## Tuning the density of GaAlN2 (P3m1) by biaxial strain in the (0001) plane

Target: a density of 4.628 g/cm³ for GaAlN2 (P3m1), with a tolerance of 0.008 g/cm³. The setting to vary is the biaxial strain in the (0001) plane, and the calculations use PET-OMat-S in UPET. Only the settings 0, +0.75, +1.5 and +2.25 % are available, so the search is limited to these values.

First setting: +0.75 %. Result: 4.575 g/cm³.

Our value is too low, and stretching a crystal usually lowers its density. The search therefore moves to 0 %, where we get 4.629 g/cm³. This is within the tolerance, so the search ends here.